## A search through crystals that contain magnesium for a specific transverse speed of sound

The question is which of 10 crystals that contain magnesium has a transverse speed of sound of 2.17 km/s, within 0.07 km/s. The transverse speed of sound is calculated with MACE-MPA-0 in MACE, one candidate at a time.

The volume per atom of every candidate is available from previous calculations, listed below.

| candidate | structure | volume per atom (Å³) |
|---|---|---|
| Mg5Al3 | Amm2 | 20.184 |
| MgCr4Te8 | R-3m | 27.488 |
| MgNi3C | Pm-3m | 11.070 |
| PrMg2Cd | Heusler | 24.094 |
| SrCa3Mg8 | P3m1 | 29.121 |
| MgCd | R-3m | 22.606 |
| BaLi2MgAs2O8 | P-3 | 12.491 |
| Mg2CdSe2S | Cmc2_1 | 26.814 |
| Mg2AgBiO4 | Pmc2_1 | 14.049 |
| Mg4Zn3O7 | R3m | 9.879 |

Looking at earlier results for crystals that contain magnesium, the ones with a larger volume per atom mostly show a lower transverse speed of sound, so the volume per atom serves as a guide in the choice.

First up is Mg4Zn3O7, with a transverse speed of sound of 4.10 km/s. To bring the value down, the next candidate needs a larger volume per atom. That is Mg2CdSe2S, with 26.814 Å³, which gives 2.12 km/s. So this crystal is the one, found after two runs.